**Which of the crystals with the Heusler structure has the band gap we want?**

Calculations with r2SCAN+D3(BJ) in GPAW are made one candidate at a time, to find which of 9 crystals with the Heusler structure has a band gap of 0.77 eV, within 0.03 eV.

The table below lists the volume per atom of each candidate, taken from earlier calculations.

```
candidate  volume per atom (Å³)
Mg2AuAs                   18.18
Li2CuAs                   12.93
Li2AuAs                   14.60
NaLi2Sb                   19.07
Li2TlSb                   21.13
Ca2AuAs                   23.10
Ba2AuAs                   31.47
Sr2AuAs                   27.02
LiMg2Ag                   17.82
```

Earlier results for crystals with the Heusler structure show that those with a larger volume per atom mostly have a larger band gap as well, which helps guide the choice.

1. The search starts with Li2CuAs, which gives 0.00 eV.
2. To bring the value up, a crystal with a larger volume per atom is chosen: Li2TlSb, at 21.13 Å³. It gives 0.44 eV.
3. By a linear estimate from the last two results, the target lies near a volume per atom of 27.28 Å³. The closest remaining candidate is Sr2AuAs, at 27.02 Å³, which yields 0.73 eV.
4. Below the target, then. Next in line is Ba2AuAs, chosen for its larger volume per atom of 31.47 Å³, and it gives 0.78 eV.

This crystal fits, and the search ends here.